At which strain along [010] under uniaxial stress does the density of Ta2W3MoN6 (Amm2) reach 14.484 g/cm³? A deviation of 0.020 g/cm³ is allowed. The runs use PET-MAD-S 1.6 in UPET 0.3.1. The settings at which a calculation may be performed are restricted to 0, +1.5, +3 and +4.5 %.

The search begins at +4.5 %. There the value is 14.346 g/cm³. So far the result was too low. It is known that stretching a crystal usually lowers its density. That pointed to +3 % as the next setting. The run gave 14.447 g/cm³.

The value moved toward the target. It did not reach it. A run at 0 %, further in the same direction, gives 14.633 g/cm³. Now the target is enclosed by the runs at 0 % and +3 %. The next setting, +1.5 %, sits between them. It gives 14.545 g/cm³. The available settings cannot reach 14.484 g/cm³. The target lies between the results of the neighbours +1.5 % and +3 %. Each result is outside the tolerance. The nearer one belongs to +3 %: 14.447 g/cm³. On a straight line, the target would be reached at about +2.4 %.